**Finding the biaxial strain in the (0001) plane that gives Ta2VN3 (P-6) the wanted density**

To find out at which biaxial strain in the (0001) plane the density of Ta2VN3 (P-6) equals 11.95 g/cm³ within 0.02 g/cm³, a series of PBEsol runs was made in SIESTA. Keep in mind that results exist only at -2.25, -1.5, -0.75 and 0 %.

The search begins at -2.25 %, with a result of 12.36 g/cm³.

So far the result is too high. We know that stretching a crystal usually lowers its density, so the search moves to -0.75 %. That run gives 12.08 g/cm³.

A linear estimate from the last two runs points to about -0.05 %. We use 0 %, the closest setting available, and get 11.94 g/cm³.

This lands within the tolerance around the target of 11.95 g/cm³, so no further runs are needed.